At what pressure does the density of LaGaO3 (cubic perovskite) equal 7.575 g/cm³ to within 0.010 g/cm³? This is determined by PBEsol calculations in Quantum ESPRESSO. Runs can be performed at 0, 2, 4 and 6 GPa, and at no other setting.

The first run, at 0 GPa, gives 7.365 g/cm³. The current result is too low, and pressure raises the density. The search therefore moves to 2 GPa. Result: 7.440 g/cm³.

A straight line through the two most recent runs puts the target at roughly 5.6 GPa. The next run uses 6 GPa, the closest possible setting, and yields 7.581 g/cm³. With this result the target of 7.575 g/cm³ is reached within the tolerance, and the search stops.